To find the strain along [001] under uniaxial stress that gives Na2Se (antifluorite) a transverse strain of -0.3 % (within 0.1 %), we ran a series of MS2 calculations in GPAW. Only the settings -2, -1, +1 and +2 % can be used here, so any value in between has to be judged from these runs.

We start at -1 %. This gives 0.3 %. The current value is too high, and a crystal that is stretched in one direction usually shrinks across it. This points to +2 % as the next setting. The run gives -0.5 %.

Fitting a straight line to the last two runs gives about +1.2 %. The nearest available setting, +1 %, yields -0.2 %. That meets the target within the tolerance, which ends the search after three runs.